### Finding the pressure that gives Ta2Nb2CN3 (I4/mmm) the wanted density

The target is a density of 11.60 g/cm³ for Ta2Nb2CN3 (I4/mmm), within 0.02 g/cm³. I varied the pressure and calculated each setting with r2SCAN in VASP. The runs are limited to 0, 2.5, 5, 7.5 and 10 GPa.

At 0 GPa, the first result is 11.53 g/cm³. The current value is too low. The relevant fact here is that pressure raises the density. Following it, the next setting is 5 GPa. That run gives 11.70 g/cm³. From the last two runs, a linear estimate gives about 2.1 GPa. The closest available choice is 2.5 GPa. The result there is 11.61 g/cm³. This one is within the tolerance. The search is finished.